# Search for the biaxial strain in the (001) plane at which Ge2CSO (Cc) reaches a given in-plane stress

The search looks for the biaxial strain in the (001) plane that brings the in-plane stress of Ge2CSO (Cc) to 0.834 GPa within 0.200 GPa, using PBE calculations in VASP. The available settings are -1.5, -0.75, +0.75 and +1.5 %. Runs at other settings are not possible.

The first run, at -0.75 %, gives -0.884 GPa. With the value too low, the search moves toward +1.5 % because more stretching needs more tensile stress. That run gives 1.665 GPa. The last two runs give a linear estimate of about +0.77 %, so the next run is at +0.75 %, the nearest available setting. It gives 0.838 GPa. With this result inside the tolerance, the search for 0.834 GPa is complete.